Which of 17 crystals that contain phosphorus has a band gap of 1.50 eV, within 0.10 eV? Calculations with r2SCAN in the unnamed plane-wave code are run for one candidate at a time. The atomic positions and cell shapes had been optimised with PBE in advance.

The table below lists the candidates together with their mean atomic mass, which is already known.

| candidate | structure | mean atomic mass (u) |
|---|---|---|
| Ga4InP5 | R3m | 54.86 |
| Mn3Pt3SbP2 | P-6 | 103.75 |
| Ta2AsP | Imm2 | 116.95 |
| AlGaPN | R3m | 35.42 |
| Lu2TaPO8 | Cm | 57.49 |
| GaPO4 | P3_121 | 27.45 |
| Ga3As2P | Imm2 | 65.00 |
| AlInAsP | R3m | 61.92 |
| GaP | wurtzite | 50.35 |
| K4ZnAsP | R3m | 46.81 |
| Al5Sb2As2P | Cm | 55.92 |
| InPO3 | R32 | 38.76 |
| ScTaP2Cl2 | R-3m | 59.79 |
| In4SbAs2P | Pm | 95.23 |
| LaTaP2F2 | R-3m | 69.97 |
| Ru2SbP | Pmn2_1 | 88.72 |
| Mg2Zn2Si4P3N5 | P1 | 28.42 |

In crystals that contain phosphorus, the band gap and the mean atomic mass have mostly varied in opposite directions in earlier results. The search relies on this tendency when choosing candidates. First, Al5Sb2As2P is examined. Its band gap is 1.28 eV. This result is too low. A crystal with a lower mean atomic mass is taken next. This is Ga4InP5, with a mean atomic mass of 54.86 u, and it gives 1.40 eV. With this result the sought crystal is found. The search is complete.